Finding a given band gap among crystals that contain gallium

The target is a band gap of 2.6 eV, within 0.1 eV. The candidates are 11 crystals that contain gallium. They are calculated one after the other with PBEsol in VASP. The mean atomic mass is known for every candidate. It is given below:

| candidate | mean atomic mass (u) |
|---|---|
| Mg2AlGa3O8 (R-3m) | 29.5 |
| LaGa2BiO6 (P-3m1) | 58.3 |
| Y2GaIn3N6 (Cm) | 56.3 |
| CaLiGaAs2 (P3m1) | 53.3 |
| AlGaIn4As2P4 (C222) | 69.1 |
| YGaO3 (P6_3/mmc) | 41.3 |
| DyGa5Co (P4/mmm) | 81.4 |
| NaGa2AgTe4 (I-4) | 97.6 |
| Al3GaSb2AsP (Pm) | 62.5 |
| GaInTe2 (R-3m) | 109.9 |
| LiMg2GaS4 (I-42m) | 31.7 |

Earlier results for crystals that contain gallium show that a higher mean atomic mass mostly goes with a smaller band gap. This guides the choice among these candidates.

For the first candidate, CaLiGaAs2, the band gap is 0.0 eV. The value falls short. A lower mean atomic mass should help, so LiMg2GaS4 (31.7 u) is next. It gives 3.2 eV. A straight line through the two latest results hits the target at a mean atomic mass of roughly 35.8 u. The best match left is YGaO3 with 41.3 u. Its value is 2.6 eV. The result matches the target within the tolerance. The search ends with this crystal after three runs.